## Finding the biaxial strain in the (0001) plane that gives AlInAsP (R3m) the wanted mean nearest-neighbour distance

For AlInAsP (R3m), I'm looking for the biaxial strain in the (0001) plane that gives a mean nearest-neighbour distance of 2.4358 Å ± 0.0006 Å, using GFN1-xTB in tblite. Calculations were possible at -1.5, -1, -0.5 and 0 %, and at no other settings.

The first calculation, at 0 %, gives 2.4445 Å.

Stretching a crystal usually moves its atoms apart. Given that the value is too high, -1 % is the sensible next setting, and it gives 2.4362 Å. That meets the target of 2.4358 Å within the tolerance. The search is finished.